Using r2SCAN in VASP, we looked for the share of S replaced by Se at which the Debye temperature of PtS (rock salt) comes to 236.9 K, allowing a deviation of 1.0 K. The available runs are restricted to 0, 25, 50, 75 and 100 %, and intermediate settings were not computed.

The search began at 100 %, where the value is 225.0 K. With the first run at an extreme setting giving too low a value, there was only one way to go, and 50 % was run next, giving 235.0 K. That step went the right way but not far enough, so we moved further to 25 %, which gives 240.5 K. The neighbouring settings 25 % and 50 % bracket the target of 236.9 K, but both results fall outside the tolerance, and the search stops without a match. The nearest result is 235.0 K at 50 %. Joining the two results by a straight line gives about 41 % for the target.